The formation energy of crystals that contain tungsten: a screening study

To identify which of 14 crystals that contain tungsten has a formation energy of -0.490 eV/atom, within 0.080 eV/atom, candidates are calculated singly with PBEsol in GPAW 26.7.0. Values of mean nearest-neighbour distance for all candidates are available from previous calculations:

```
candidate	mean nearest-neighbour distance (Å)
WMoO6 (P2_1)	1.770
W3MoS12 (P4mm)	2.209
WMo (P2/m)	2.716
TaWMo2C4 (P-6m2)	2.080
TaW2Mo (P2/m)	2.738
Ti2CuW3 (C2)	2.625
Nb2WMo3 (Cmm2)	2.710
Al4Pt2W3 (C222)	2.639
WMoSi4 (P4/mmm)	2.595
Cs2WCl6 (Fm-3m)	2.634
WSnO5 (I4mm)	1.853
TaW (Cmmm)	2.764
PtW2Ge5 (P4/mmm)	2.739
HfTa2W2MoC6 (Pm)	2.165
```

The choice of candidates follows a trend seen in earlier results for crystals that contain tungsten, where a larger mean nearest-neighbour distance mostly goes with a higher formation energy.

The search starts with TaW, which gives -0.061 eV/atom. Too high. Moving to a smaller mean nearest-neighbour distance, the next candidate is WMoSi4 (2.595 Å), with a result of -0.520 eV/atom. The result agrees with the target of -0.490 eV/atom within the tolerance. The search ends with this crystal.